The question here is which of 8 crystals that contain molybdenum has a density of states near the Fermi level of 0.38 states/eV per atom, within 0.01 states/eV per atom. The density of states near the Fermi level is calculated one candidate at a time with LDA in VASP.

Earlier calculations provide the mean nearest-neighbour distance for every candidate, as summarised below.

```
candidate        mean nearest-neighbour distance (Å)
AgMo (P4/mmm)                                   2.62
TiMoCN (P3m1)                                   2.12
WMoSi4 (Cmmm)                                   2.58
HfW2MoN2 (P4mm)                                 2.14
La2ScMo (Pmm2)                                  2.93
TiMoSi2 (Pmmm)                                  2.54
ZrMoCN (P3m1)                                   2.18
HfMoCN (P3m1)                                   2.17
```

For crystals that contain molybdenum, previous results indicate that the density of states near the Fermi level is mostly higher where the mean nearest-neighbour distance is larger. This trend is used to choose candidates.

The first candidate is HfMoCN, and its density of states near the Fermi level comes out as 0.34 states/eV per atom. The result lies below the target. We therefore move to a larger mean nearest-neighbour distance and calculate ZrMoCN (2.18 Å), which yields 0.38 states/eV per atom. This is the crystal that was looked for, so the search ends here.